**A search of crystals of space group Pmn2_1 that contain nitrogen for a specified mean nearest-neighbour distance**

We screen 11 crystals of space group Pmn2_1 that contain nitrogen for a mean nearest-neighbour distance of 2.25 Å, allowing 0.01 Å, with sequential MACE-MPA-0 calculations in MACE.

We list the known mean atomic mass of the candidates below.

```
candidate  mean atomic mass (u)
GaBSbN                       54
AlGaPN                       35
Ga2PN                        46
Ga2AsN                       57
ZrHfCN                       74
RuAsN                        63
ZrHfN                        95
HfTaN                       124
ZrTiN                        51
ZrVN                         52
GaAlN2                       31
```

We select candidates using earlier results for crystals of space group Pmn2_1 that contain nitrogen, in which a higher mean atomic mass mostly accompanies a larger mean nearest-neighbour distance.

The search begins with ZrVN, which yields 2.07 Å. The result lies below the target, which points to ZrHfN with its higher mean atomic mass of 95 u. It yields 2.25 Å. The value matches the target of 2.25 Å within the tolerance, so this crystal ends the search after two runs.